## Biaxial strain in the (001) plane needed for a given density in HfVO4 (P-42_1m)

For HfVO4 (P-42_1m), the biaxial strain in the (001) plane is sought at which the density comes to 7.35 g/cm³ (within 0.02 g/cm³). The runs use PBEsol in GPAW 26.7.0. Only the settings -2, -1, 0, +1 and +2 % are available for runs.

The search starts at −1 %, which gives 7.39 g/cm³. So far the value is too high, and stretching a crystal usually lowers its density. Hence the next run uses +1 %. Result: 7.20 g/cm³. The target lies between the results at −1 % and +1 %, so the next run is at 0 %. It gives 7.29 g/cm³. The search ends without a match. Between −1 % and 0 % the result passes through 7.35 g/cm³, but neither run falls within the tolerance. −1 % comes closest with 7.39 g/cm³, and a straight line between the two results suggests about −0.6 %.